Dependence of the strain normal to the plane of Nb4AsP3 (Pmm2) on the biaxial strain in the (001) plane

The aim here is to find the biaxial strain in the (001) plane that gives Nb4AsP3 (Pmm2) a strain normal to the plane of 1.612 % within 0.200 %. All calculations were done with PET-OMat-S in UPET. Only -2, -1, +1 and +2 % can be used as settings.

The first run, at -2 %, gives 2.001 %. The value so far is too high. Since a crystal that is stretched in a plane usually gets thinner across it, I moved to +1 %, which gave -1.001 %. Since the results at -2 % and +1 % bracket the target, the next run was at -1 %, between the two. It yields 0.950 %. Since the target of 1.612 % lies between the results of the adjacent settings -2 % and -1 %, and neither is within the tolerance, the search stops here without a match. I take -2 % as the closest setting (2.001 %). A linear estimate puts the target at about -1.6 %.